## Determination of the pressure at which W2MoSi6 (C222) attains a target lattice parameter c

The question addressed was at which pressure the lattice parameter c of W2MoSi6 (C222) attains 6.5989 Å, within 0.0060 Å. It was answered by PBEsol calculations performed with GPAW 26.7.0. For this search, computations are limited to the settings 0, 4, 8, 12 and 16 GPa.

The starting point was 4 GPa, for which 6.5641 Å was found.
A value that is too low has been obtained up to this point. Since pressure usually shortens the lattice parameters, the setting 0 GPa is selected next, and the result is 6.5969 Å.
This lies within the tolerance, and the search is ended.